A target volume per atom among crystals that contain cobalt

The aim is to find, among 10 crystals that contain cobalt, a crystal whose volume per atom comes to 17.374 Å³ within 0.300 Å³. The volume per atom of one candidate at a time is calculated with HISS in the unnamed code.

Each candidate's mean atomic mass was already known, and these values are collected below.

| candidate | mean atomic mass (u) |
|---|---|
| Co2SiGe (P2_1) | 55 |
| In2Co (Fddd) | 96 |
| SrCo2O3 (Cmmm) | 42 |
| BaCo2O3 (Cmmm) | 51 |
| CoNiPd4Sn2 (Pmmm) | 98 |
| CoSi (Pnma) | 44 |
| CoSn2 (I4/mcm) | 99 |
| Fe5Co (P-62m) | 56 |
| Al2CoIr (Heusler) | 76 |
| CoRu5Sn6 (C2/m) | 106 |

Among crystals that contain cobalt, earlier results indicate that a higher mean atomic mass mostly goes with a larger volume per atom, so the search was steered by the mean atomic mass of each candidate.

1. The search begins with SrCo2O3, and the calculation gives 12.941 Å³.
2. To bring the value up, the search turns to Al2CoIr, which has a higher mean atomic mass of 76 u. Its result is 12.199 Å³.
3. With Al2CoIr, the result moved the wrong way despite the rule of thumb, so other factors besides the mean atomic mass play a part. The search is continued. To bring the value up, the search turns to CoRu5Sn6, which has a higher mean atomic mass of 106 u. Its result is 19.150 Å³.
4. According to a linear estimate based on the last two results, a mean atomic mass of about 98 u should meet the target. Of the remaining candidates, CoNiPd4Sn2 lies closest at 98 u, and the calculation returns 15.127 Å³.
5. From a straight line through the previous two points, the target should correspond to a mean atomic mass of about 102 u. The candidate nearest to this is CoSn2, with 99 u, which gives 17.316 Å³.

This crystal is the one that was looked for, and the search stopped here.